**Searching over strain along [0001] under uniaxial stress for a target mean nearest-neighbour distance in ZnS (R3m)**

I looked for the strain along [0001] under uniaxial stress at which ZnS (R3m) has a mean nearest-neighbour distance of 2.3355 Å, allowing 0.0002 Å either way, and used PET-MAD-S 1.6 in UPET for every run. Runs can be done at -1, -0.5, 0, +0.5 and +1 % and at no other setting.

At 0 %, the first run gave 2.3340 Å. The current value is too low. Stretching a crystal usually moves its atoms apart, so I chose +0.5 % as the next setting. It gave 2.3351 Å. That moved toward the target without reaching it. I continued to +1 % and got 2.3362 Å. This search ended without a match. +0.5 % and +1 % are next to each other among the available settings, and their results enclose 2.3355 Å, yet both fall outside the tolerance. I record +0.5 % as the closest, with 2.3351 Å. Interpolating linearly between them puts the target at about +0.68 %.